The change in volume per atom of 13 yttrium-doped crystals is not yet known. One with 2.79 %, within 0.30 %, is wanted. They are calculated one at a time with PBE in GPAW 26.7.0. The distance to the site's neighbours of each candidate is known from earlier calculations. The table lists it.

```
candidate	crystal structure	defect	mean distance to neighbours (Å)
BaCaSi4	P2/m	Y-doped, cell of 24 atoms	3.083
CaF2	fluorite	Y-doped, cell of 24 atoms	2.351
SrCaF4	P4/mmm	Y-doped, cell of 24 atoms	2.356
BaSrZn2Ge2	P-6m2	Y-doped, cell of 24 atoms	3.413
SrAl4	I4/mmm	Y-doped, cell of 25 atoms	3.458
BaPt2S3	P4_12_12	Y-doped, cell of 24 atoms	3.366
La4Bi3	I-43d	Y-doped, cell of 28 atoms	3.506
CaCdF4	P4/mmm	Y-doped, cell of 24 atoms	2.283
SrC2	I4/mmm	Y-doped, cell of 24 atoms	2.750
CaH2	Pnma	Y-doped, cell of 24 atoms	2.284
La2O3	P-3m1	Y-doped, cell of 30 atoms	2.448
LiSc2Ga2	P4/mbm	Y-doped, cell of 30 atoms	3.277
Zn5CdO6	P3m1	Y-doped, cell of 36 atoms	2.178
```

Among yttrium-doped crystals, those with a larger distance to the site's neighbours mostly have a smaller change in volume per atom. Earlier results show this. The search uses it. First comes Y-doped LiSc2Ga2, with a change in volume per atom of 1.50 %. This is below the target. A candidate with a smaller distance to the site's neighbours is needed, and Y-doped BaCaSi4 (3.083 Å) is chosen. It gives -3.73 %. Y-doped BaCaSi4 moved the result the wrong way despite its distance to the site's neighbours. The distance to the site's neighbours does not decide everything. The search continues. Since the value falls short of the target, Y-doped Zn5CdO6 follows, with a smaller distance to the site's neighbours of 2.178 Å. It yields 2.72 %. This crystal meets the target of 2.79 %. The search stops here.